For MnNi2Sn (Heusler), the biaxial strain in the (111) plane yielding a strain normal to the plane of -0.531 % to within 0.100 % is sought. PBEsol calculations with GPAW are used for this purpose. No settings other than -1.6, -0.8, +0.8 and +1.6 % were available for the calculations.

A value of 1.289 % results from the initial calculation at -1.6 %. Because a crystal that is stretched in a plane usually gets thinner across it and the current value was too high, -0.8 % was chosen for the next run, giving 0.599 %. From a straight line through the two most recent results, the target is expected at about +0.51 %. At +0.8 %, the nearest available setting, -0.524 % is obtained. With this value, the target of -0.531 % is reached within the tolerance after three runs, and the search was stopped.